The workflow varies the biaxial strain in its plane for MoO3 (single layer). It stops when the calculated ionisation energy is within 0.01 eV of 8.54 eV. All runs use PBEsol in VASP 6.6.1. Calculations are restricted to the settings 0, +0.75, +1.5 and +2.25 %.

Run one uses +1.5 %. It yields 8.58 eV.

The result lies above the target. The direction of change is not yet known. The next run, at +2.25 %, gives 8.63 eV.

Fitting a straight line to the last two runs gives an estimate of +0.90 %. The run is made at +0.75 %, the nearest available setting. The result is 8.54 eV.

The result is close enough to the target. The search finishes after three runs.

The runs described above are listed below in chronological order.

| strain (%) | ionisation energy (eV) |
|---|---|
| 1.5 | 8.58 |
| 2.25 | 8.63 |
| 0.75 | 8.54 |